### Finding the share of Y replaced by Ga that sets the band gap of Y2O3 (R-3c)

We wish to know the share of Y replaced by Ga at which the band gap of Y2O3 (R-3c) comes to 4.2 eV, give or take 0.1 eV. Calculations with PBEsol, carried out in Quantum ESPRESSO, will settle the question. The calculations can be carried out only at the following settings: 0, 25, 50, 75 and 100 %.

A first calculation at 75 % yields 2.9 eV. Too low so far. To learn which way the value moves, we add a run at 25 %, which yields 4.2 eV. That result is close enough to the target of 4.2 eV, and the search ends after two runs.